The question was which biaxial strain in the (001) plane gave Si3GeO8 (Cmmm) a density of 4.505 g/cm³, within 0.009 g/cm³. It was answered with calculations using rigid-ion Morse in LAMMPS 22 Jul 2025. Only the settings -0.8, 0, +0.8 and +1.6 % were available for the runs.

A first calculation was made at 0 %. The result was 4.577 g/cm³. Because stretching a crystal usually lowers its density, a result that was too high indicated which side to search next. The workflow ran +0.8 % and obtained 4.531 g/cm³. A straight line through the last two runs reached the target at about +1.25 %. The nearest setting available was +1.6 %, which gave 4.484 g/cm³. No available setting met the tolerance. Settings +0.8 % and +1.6 % were neighbours whose results bracketed the target of 4.505 g/cm³, yet both fell outside the tolerance. The closest result, 4.484 g/cm³, came from +1.6 %. Linear interpolation between them placed the target at about +1.24 %.

The runs are tabulated below in the order in which they were performed.

\begin{tabular}{lr}
\hline
strain (\%) & density (g/cm³) \\
\hline
0 & 4.577 \\
0.8 & 4.531 \\
1.6 & 4.484 \\
\hline
\end{tabular}